Here the share of In replaced by Al is varied until the lattice parameter a of ScInN2 (Cm) comes to 13.8091 Å, allowing 0.0500 Å either way. Each run is a PBEsol calculation in VASP. Of all the settings one might want, only 0, 33.3, 66.7 and 100 % can actually be computed.

Starting at 100 %, the calculation gives 13.1704 Å. The first run used a setting at one end of the range, and its value came out too low. That leaves only the settings on one side, so the next run uses 33.3 %. It gives 13.8361 Å. That falls within the tolerance around the target, which ends the search. Exactly 13.8091 Å would lie at about 36.0 %, judging by interpolation between the runs.